At what share of In replaced by Ga is the lattice parameter c of InHgPSe (R3m) equal to 21.133 Å, within 0.008 Å? We answer with r2SCAN runs in the unnamed code. The search is restricted to 0, 7.69, 14.29 and 25 %, since no other settings can be run.

We begin at 25 % and obtain 21.045 Å. Since the first run sat at the end of the range and came out too low, the search can move in one direction only. Step: 14.29 %, giving 21.085 Å. Drawing a straight line through the last two points puts the target near 1.4 %. We run the nearest setting, 0 %, and get 21.149 Å. Between 0 % and 14.29 % the result crosses the target, so the next setting is 7.69 %. It gives 21.107 Å. No setting meets the tolerance. The target 21.133 Å lies between the results for the neighbours 0 % and 7.69 %, but neither is close enough. The nearer is 0 %, with 21.149 Å, and a straight line between the two reaches 21.133 Å at about 2.9 %.